We search for the share of Se replaced by S that brings the density of Bi4TeSe5 (C2/m) to 7.19 g/cm³ within 0.04 g/cm³, using PBE+D3(BJ) in GPAW. The setup permits calculations at 0, 40, 60, 80 and 100 % and at no other settings.

The first run, at 0 %, gives 7.78 g/cm³. The search opens at the extreme end of the range, and the result there is too high. That leaves settings on one side only. We run 60 % next and obtain 7.32 g/cm³.

The linear estimate from the last two runs puts the target near 77 %. We run the closest setting, 80 %, and get 7.11 g/cm³. No setting meets the tolerance. The target of 7.19 g/cm³ lies between the results for the neighbouring settings 60 % and 80 %, but neither result comes close enough. The nearer one is 80 %, with 7.11 g/cm³, and a straight line between the two results reaches the target at about 72 %.